The mean nearest-neighbour distance of Ga4As3P (Pc) depends on the biaxial strain in the (010) plane, and the task is to find the setting at which it equals 2.466 Å within 0.001 Å. All calculations use PET-OMat-S in UPET. Runs can be carried out only at 0, +1, +2 and +3 %, so the answer has to be found among these settings.

Starting at 0 %, the calculation returns 2.437 Å. So far the value is too low. Since stretching a crystal usually moves its atoms apart, the next setting should lie on the side that corrects this, and +2 % was chosen. It gave 2.458 Å.

A straight line through the last two results reaches the target at about +2.8 %. The nearest available setting is +3 %, which gives 2.466 Å. The value now agrees with the target of 2.466 Å within the tolerance, and the search is complete after three runs.